Which of 12 crystals that contain strontium comes to a c-axis phonon-limited resistivity at 300 K of 58 μΩ cm, within 3 μΩ cm, was determined through successive PBEsol calculations in the unnamed plane-wave code, one candidate per run. Values of the Drude plasma energy from earlier calculations are available for all candidates and are given in the table.

| candidate | structure | Drude plasma energy (eV) |
|---|---|---|
| SrMg2InSn | I4mm | 4.1 |
| SrSi2Sn2 | P-3m1 | 4.1 |
| SrCuAgGe2 | I-4m2 | 5.7 |
| SrRhGe3 | I4mm | 4.2 |
| SrAgO2 | P4/mmm | 4.5 |
| SrNiGe3 | I4mm | 4.8 |
| SrPd5 | P6/mmm | 4.7 |
| SrCdSi | P-6m2 | 3.1 |
| SrPd2Ge2 | I4/mmm | 5.4 |
| SrGa3Pt | I4mm | 5.6 |
| SrCdGe | P-6m2 | 3.1 |
| SrGa2 | P6/mmm | 3.9 |

For crystals that contain strontium, earlier calculations indicate that the c-axis phonon-limited resistivity at 300 K is mostly lower where the Drude plasma energy is higher. The search made use of this.

The search begins with SrRhGe3, which gives 21 μΩ cm. The result lies below the target, and the search moves to a lower Drude plasma energy. For SrGa2 (3.9 eV) the calculation yields 57 μΩ cm. Its result meets the target of 58 μΩ cm within the tolerance, which identifies it as the crystal sought.